# Finding a crystal with a chosen effective hole mass among crystals of three elements

We search 11 crystals of three elements for an effective hole mass of 0.301 mₑ, within 0.050 mₑ. Each candidate needs its own calculation. These use r2SCAN in GPAW. The minimum direct gap of each candidate was calculated earlier. The next table gives these values.

```
candidate	structure	minimum direct gap (eV)
HfSiS4	I4_1/amd	2.206
WPbO4	P2_13	4.843
ScIn3N4	Cm	1.025
TiSnO3	Amm2	2.092
ZnIn2Se4	I-4	1.495
AlIn3P4	Pm	1.601
Y2H2C	I-4m2	1.513
Al2BN3	P6_3mc	5.153
ZnGeP2	I-42d	1.632
MgZn3Cl8	Immm	3.704
ScAlO3	R3c	5.345
```

We know something about crystals of three elements from earlier results. Their minimum direct gap and effective hole mass mostly rise together. So a candidate with a larger minimum direct gap likely has a larger effective hole mass. The first calculation is for Y2H2C. It gives 0.461 mₑ. The result is above the target. The next candidate should have a smaller minimum direct gap. We take ZnIn2Se4, whose minimum direct gap is 1.495 eV. It gives 0.316 mₑ. The search ends with ZnIn2Se4. Its value of 0.316 mₑ meets the target of 0.301 mₑ. It took two runs.